# Finding the biaxial strain in the (001) plane that gives AlB2PN2 (I-4m2) a chosen minimum direct gap

For AlB2PN2 (I-4m2), which biaxial strain in the (001) plane gives a minimum direct gap of 1.194 eV, within 0.005 eV? We answer this with calculations in VASP 6.6.1, using PBE. The choice of settings is limited to -2.4, -1.2, 0, +1.2 and +2.4 %, and no further values can be calculated.

We begin at 0 %, which gives 1.247 eV. This is above the target. With only one result, the direction is not yet known, so a second run at +2.4 % is needed. It yields 1.295 eV. A linear estimate from the last two runs puts the target at roughly -2.7 %. We therefore run at -2.4 %, the closest available setting, and obtain 1.195 eV. That is close enough to the target to count, and the search ends here.

All of the runs set out above are collected in the following table, in the order in which they were made.

| strain (%) | minimum direct gap (eV) |
|---|---|
| 0 | 1.247 |
| 2.4 | 1.295 |
| -2.4 | 1.195 |